For TaW3Mo2 (Cm), runs with r2SCAN in VASP were used to locate the strain along [010] under uniaxial stress that gives a volume per atom of 16.048 Å³ ± 0.009 Å³. The search is restricted to the computed settings, namely -3, -2, -1 and 0 %.

The search begins at 0 %, where the result is 16.163 Å³. As stretching a crystal usually gives it more volume, and the value obtained so far was too high, the search continued with -1 %. The result was 16.101 Å³. A straight line through the last two runs reaches the target at about -1.9 %. The nearest available setting is -2 %, which gives 16.044 Å³. The search therefore ends, having required three runs in total.